Among 9 crystals of three elements, we look for one whose density equals 2.09 g/cm³ within 0.20 g/cm³. VASP calculates the density at the PBEsol level for one candidate at a time.

The following table gives the mean atomic mass of every candidate.

| candidate | mean atomic mass (u) |
|---|---|
| Al3BN4 (P3m1) | 18 |
| SiCO4 (F-43m) | 17 |
| CdSeO3 (R-3c) | 48 |
| Si2Ge3Sn (Cm) | 65 |
| AlMoB3 (Cm) | 31 |
| ZnPb3Te4 (Cmmm) | 150 |
| LiCu4S4 (P-3m1) | 43 |
| TiVO4 (Pc) | 27 |
| TlSbTe2 (R-3m) | 145 |

Among crystals of three elements, those with a higher mean atomic mass mostly have a higher density, according to earlier results. We use this to choose the next candidate.

1. The first candidate is LiCu4S4, with a density of 4.67 g/cm³.
2. That is too high, so the next candidate has a lower mean atomic mass: SiCO4, at 17 u. It gives 2.15 g/cm³.

That value meets the target, which identifies this crystal and ends the search.